The question is which share of In replaced by Ga brings the lattice parameter a of ScIn3O6 (R3) to 5.24 Å, within 0.02 Å. Calculations with PBEsol in CP2K answer it. Runs are possible only at 0, 33.3, 66.7 and 100 %.

The first run, at 33.3 %, gives 5.37 Å.

The result lies above the target. With one point, the trend is unknown. The next run, at 66.7 %, gives 5.24 Å. This meets the target of 5.24 Å within the tolerance. The search stops after two runs.